Which pressure gives In2CuSn (C2/m) the Fermi velocity I wanted

The question is at which pressure the Fermi velocity of In2CuSn (C2/m) reaches 11.159 ×10⁵ m/s, within 0.005 ×10⁵ m/s. I answered it with PBE calculations in FLEUR. The crystal structures come from a prior PBEsol relaxation. For this I'm restricted to runs at 0, 0.5, 1, 1.5 and 2 GPa.

At 0 GPa the first calculation gives 11.138 ×10⁵ m/s. A run at one limit of the range gave a value that is too low. The search can only move inward from there. Next comes 0.5 GPa, with a result of 11.162 ×10⁵ m/s. That meets the target within the tolerance, after two runs. I'd expect exactly 11.159 ×10⁵ m/s at around 0.438 GPa, interpolating between the runs.